To establish the share of Na replaced by Hg that gives Na3SI (Pm-3m) a formation energy of -1.16 eV/atom, within 0.06 eV/atom, a series of PBE calculations is run in the unnamed plane-wave code. Calculations are available only at 0, 33.3, 66.7 and 100 %.

Initially, a run is made at 100 %. It returns 0.00 eV/atom. A value that is too high at the very edge of the range leaves only one direction open. Accordingly, 33.3 % is tried next, with a result of -0.84 eV/atom.

A linear estimate from the last two runs places the target at about 8 %. The run is made at 0 %, the nearest available setting, and gives -1.16 eV/atom. This satisfies the tolerance. The search therefore ends, having required three runs in total.